**Target substitution energy among zinc-doped crystals**

The question here is which of the 10 zinc-doped crystals comes to a substitution energy of 1.52 eV, to within 0.20 eV. Calculations are done one candidate at a time, with PBE in VASP. Previous calculations supply the distance to the site's neighbours of each candidate, shown in the table that follows.

| candidate | crystal structure | defect | mean distance to neighbours (Å) |
|---|---|---|---|
| GaInSb2 | P-4m2 | Zn-doped, cell of 32 atoms | 2.6844 |
| GaAl3N4 | Pmc2_1 | Zn-doped, cell of 32 atoms | 2.0267 |
| Al7As4P3 | C2 | Zn-doped, cell of 28 atoms | 2.4367 |
| InCuTe2 | I-42d | Zn-doped, cell of 32 atoms | 2.7004 |
| AlGa4InSb6 | P3m1 | Zn-doped, cell of 36 atoms | 2.6729 |
| AlAuO2 | P6_3/mmc | Zn-doped, cell of 32 atoms | 2.0701 |
| SrAl2Si2 | P-3m1 | Zn-doped, cell of 30 atoms | 2.5655 |
| ScGaO3 | R-3 | Zn-doped, cell of 40 atoms | 2.1707 |
| GaAlSb2 | P-4m2 | Zn-doped, cell of 32 atoms | 2.6555 |
| HfMnBe24 | C2/m | Zn-doped, cell of 26 atoms | 2.4598 |

For zinc-doped crystals, earlier results link a larger distance to the site's neighbours to a lower substitution energy in most cases, so candidates were chosen with this in mind. A first calculation for Zn-doped GaAlSb2 returns 0.38 eV. As the result falls short of the target, the next candidate has a smaller distance to the site's neighbours. Zn-doped SrAl2Si2 (2.5655 Å) yields 0.42 eV. The value is below the target, so Zn-doped Al7As4P3 is chosen for its smaller distance to the site's neighbours of 2.4367 Å. Its result is 1.41 eV. This crystal is therefore the one sought, and the search ends here.